For AlGaIn2O6 (R3), the task is to locate the pressure that gives a lattice parameter c of 13.498 Å, with a tolerance of 0.020 Å. The runs are done with MACE-MPA-0 in MACE 0.3.16. Runs exist for 0, 3, 6, 9 and 12 GPa and for no other settings, so the question has to be answered on this grid.

A first calculation at 12 GPa yields 13.343 Å.
Our current result is too low. We know from physics that pressure usually shortens the lattice parameters. This points to 9 GPa as the next setting, and the calculation gives 13.456 Å.
That step was not large enough, although the direction was correct. At 3 GPa, further along, the result is 13.691 Å.
The runs at 3 GPa and 9 GPa fall on either side of the target, so we try 6 GPa between them. This yields 13.573 Å.
The settings 6 GPa and 9 GPa are neighbours in the available range, and the target of 13.498 Å lies between their results, yet neither result falls within the tolerance. The closer of the two is 9 GPa, with 13.456 Å. A straight line between the two results reaches the target at about 7.9 GPa.